## On the choice of strain along [001] under uniaxial stress that gives AlGa3P4 (Pmm2) a desired minimum direct gap

For AlGa3P4 (Pmm2), the aim is to find the strain along [001] under uniaxial stress at which the minimum direct gap comes to 1.558 eV within 0.020 eV. Calculations with PBE+D3(BJ), carried out in GPAW 26.7.0, settle the matter. The calculations, however, can be carried out only at the settings -3, -2, -1 and 0 %, and the answer must therefore be sought among these values.

Starting at 0 %, one obtains 1.684 eV. The search began at an end of the available settings, where the result proved too high. With every remaining option on the opposite side, the natural next step was -1 %, and it produced 1.602 eV. The last two runs, joined by a straight line, suggest that the target is reached at about -1.5 %. We therefore take -2 %, the nearest setting, and obtain 1.500 eV. Although the results for -2 % and -1 %, which are neighbours among the available settings, bracket 1.558 eV, neither falls within the tolerance, and the search closes without success. The closer result belongs to -1 %, at 1.602 eV, and a linear interpolation places the target at roughly -1.4 %.